# Identification of a crystal with a given minimum direct gap from among crystals that contain tin

From 9 crystals that contain tin, a crystal is to be identified whose minimum direct gap is 3.8 eV, within 0.1 eV. The minimum direct gap is obtained one candidate at a time from HSE03 calculations in VASP. Prior to the calculations, each crystal structure had been relaxed with PBEsol.

The candidates are listed below together with their known mean atomic mass.

| candidate | structure | mean atomic mass (u) |
|---|---|---|
| SnO2 | P4_2/nmc | 50.2 |
| Cu2ZnSnSe4 | I-42m | 78.4 |
| TiSnO4 | P-3m1 | 38.4 |
| SnSiO4 | I-4 | 35.1 |
| SnSiO4 | P321 | 35.1 |
| Sn3N4 | P6_3/m | 58.9 |
| SrTi2SnO6 | P4mm | 39.8 |
| Si2SnCO8 | P-4m2 | 26.2 |
| Sr2CaGa3Sn3H3 | R3 | 65.3 |

The choice is guided by earlier results for crystals that contain tin: where the mean atomic mass is higher, the minimum direct gap mostly takes a smaller value.

Starting with Sn3N4, the calculated minimum direct gap is 1.2 eV. As the value falls short of the target, the next candidate should have a lower mean atomic mass. This is SnSiO4 (I-4), at 35.1 u, which gives 5.0 eV. A straight line through the last two results puts the target at a mean atomic mass of about 42.6 u. Of the crystals left, SrTi2SnO6 comes nearest, with 39.8 u. It gives 3.1 eV. The last two results suggest, by a linear estimate, a mean atomic mass of about 38.1 u. TiSnO4 is closest among those left, at 38.4 u. It yields 3.9 eV. The search is thus complete: this crystal meets the requirement within the tolerance.